Find the pressure at which AlGaSbAs (P3m1) has a volume per atom of 25.26 Å³, within 0.03 Å³. The runs use rSCAN in VASP. The available settings are limited to 0, 0.5, 1 and 1.5 GPa.

A first run at 0 GPa yields 25.84 Å³. So far the result is too high, and pressure lowers the volume per atom. This points to 1 GPa, which gives 25.45 Å³. By a straight line through the last two runs, the target lies at about 1.49 GPa. Running 1.5 GPa, the closest available, yields 25.27 Å³. This lies within the tolerance, so the search ends after three runs.